The task is to pick, from 10 crystals of space group P-4m2 that contain selenium, the one whose elastic constant C13 is 45.05 GPa within 0.70 GPa. We work through the candidates one by one, using r2SCAN in the unnamed code.

From earlier calculations, we already know the volume per atom of each candidate. They are listed here.

| candidate | volume per atom (Å³) |
|---|---|
| LiGa3As2Se2 | 22.99 |
| Zn2SeO | 16.38 |
| Ga3CuAs2Se2 | 22.30 |
| InCuSe2 | 24.59 |
| MgCdSe2 | 27.52 |
| Zn2TeSe | 25.59 |
| InAgSe2 | 28.02 |
| Cd2SeO | 21.25 |
| Al3CuP2Se2 | 21.06 |
| Zn2SeS | 21.11 |

A useful pattern from earlier results: among crystals of space group P-4m2 that contain selenium, a larger volume per atom mostly comes with a lower elastic constant C13. We will use this as a guide.

Starting with Al3CuP2Se2, we get an elastic constant C13 of 62.59 GPa. To bring the value down toward the target, we try Zn2TeSe, with a larger volume per atom of 25.59 Å³. The result is 44.79 GPa. This crystal matches the target closely enough, and the search is complete.